The task is to find, among 11 crystals that contain hafnium, one whose refractive index equals 2.647 within 0.020. Calculations with PBE in VASP 6.6.1 are done one candidate at a time.

We begin with known results. Earlier calculations provide the band gap of each candidate, as listed below.

```
candidate   structure  band gap (eV)
Sr3HfTi2O9      P-3m1            2.2
Hf3TiO8          Immm            2.5
HfTiPb2O6         R3m            2.6
BaHfAl2O6         R32            3.1
HfAl2GeO6      P4/mmm            2.0
HfSiO4        P-42_1m            3.2
Ba2HfTiO6        Amm2            2.9
Y2Hf2O7         Fd-3m            3.3
ZrHfPb2O6          Cm            3.1
HfTiO4        P-42_1m            2.3
Mg2HfTiO6        Pmm2            2.8
```

We draw on earlier results for crystals that contain hafnium. In these, a larger band gap usually comes with a lower refractive index. The search is guided accordingly.

The search starts with Sr3HfTi2O9, which gives 2.350. The value is too low. A smaller band gap is called for, so HfAl2GeO6 comes next (2.0 eV). The result is 2.636. The search is complete after two runs. This is the crystal sought.